Target: a formation energy of -2.223 eV/atom within 0.090 eV/atom, among 12 crystals of space group Fd-3m. Each candidate was calculated individually with PBEsol using VASP. For each candidate, the mean nearest-neighbour distance is available from earlier calculations and is given in the following table.

```
candidate  mean nearest-neighbour distance (Å)
ZrHfC2                                  2.3135
AuPb4                                   2.7012
Pb2Bi2O7                                2.2230
NbVC2                                   2.1251
Lu2Si2O7                                1.8824
Ni3S4                                   2.1804
V3O4                                    1.9075
CsW2O6                                  2.0790
RbRe2O6                                 2.0633
V2Si2O7                                 1.8197
Y2Ge2O7                                 1.9773
Ti2Bi2O7                                2.0429
```

Earlier results for crystals of space group Fd-3m show that those with a larger mean nearest-neighbour distance mostly have a higher formation energy. This trend guided the choice of candidates. The search starts with ZrHfC2, which gives -0.981 eV/atom. The result is too high. The next candidate, Ti2Bi2O7, has a smaller mean nearest-neighbour distance (2.0429 Å) and gives -2.307 eV/atom. With this result within the tolerance, the search is complete. It required two runs.